Selecting among crystals of space group R3m by volume per atom

The aim was to identify which of 11 crystals of space group R3m had a volume per atom of 27.63 Å³ within 0.80 Å³. Candidates were calculated one after the other with PBE+D3(BJ) in CP2K 2026.2. For all candidates, the mean atomic mass was available beforehand and is listed below.

| candidate | mean atomic mass (u) |
|---|---|
| Ga2SbP | 73.0 |
| GaAlAs2 | 61.6 |
| ZnAlInO4 | 38.7 |
| AlBP2 | 24.9 |
| In2SeS | 85.2 |
| Al2TeSe | 65.1 |
| AlGaIn2Sb4 | 101.7 |
| GaAlN2 | 31.2 |
| GaTe | 98.7 |
| Li2HN | 7.2 |
| Ga2In2Sb3As | 101.2 |

Earlier results for crystals of space group R3m showed that those with a higher mean atomic mass mostly had a larger volume per atom. This trend guided the choice of candidates.

First, 24.56 Å³ was obtained for Ga2SbP. The result fell short of the target, so a candidate with a higher mean atomic mass was calculated next. For In2SeS, with 85.2 u, the result was 27.78 Å³. This crystal was accordingly the one sought, and no further candidates were examined after two runs.